# Screening crystals that contain cadmium for a target Young's modulus

Using MACE 0.3.16 with MACE-MPA-0, we calculate the Young's modulus of 12 crystals that contain cadmium, one at a time, until one reaches 33 GPa within 1 GPa.

The table below lists the formation energy for every candidate, taken from earlier calculations.

| candidate | structure | formation energy (eV/atom) |
|---|---|---|
| GaInCdTe4 | P222 | -0.407 |
| YCd4SbS2O2 | P4/mmm | -0.846 |
| MnCdTe2 | R-3m | -0.226 |
| Mg2ZnCdSeS3 | Amm2 | -1.011 |
| HfCdCu2O4 | C2/m | -1.830 |
| Mg4CdTeS4 | R3m | -1.124 |
| GaCd2CuTe4 | Cm | -0.360 |
| Zn2CdHg3Te6 | Cm | -0.331 |
| MgZnCd2Te3Se | P1 | -0.636 |
| CaLa2CdAg4 | P4/mmm | -0.295 |
| Mg5CdSe4S2 | Cm | -1.197 |
| GaIn3Cd2O8 | R-3m | -1.642 |

For crystals that contain cadmium, earlier results suggest that the Young's modulus is mostly lower where the formation energy is higher, and the search follows this trend.

Our first calculation, for YCd4SbS2O2, yields 52 GPa.

The value is above the target. The next candidate should have a higher formation energy. GaInCdTe4 has -0.407 eV/atom, and it gives 33 GPa.

This crystal is the one we were looking for, and the search ends here after two runs.